The aim is a band gap of 1.022 eV for ZnCdTe2 (P3m1), within 0.020 eV, by changing the pressure. Each setting was calculated with PBEsol, using VASP 6.6.1. One thing to be aware of is that the setting cannot be varied freely. Runs are possible at 0, 1.5, 3 and 6 GPa and at no other values.

I started at 0 GPa, which gives 0.711 eV.

Starting at an extreme setting has a useful consequence here: the value was too low, so every remaining candidate lies on the same side. The next run used 1.5 GPa and returned 0.801 eV.

From the last two runs, a linear estimate gives about 5.2 GPa. Taking the nearest available setting, 6 GPa, the result is 1.018 eV.

Since this is within the tolerance, the search is finished, with three runs in total.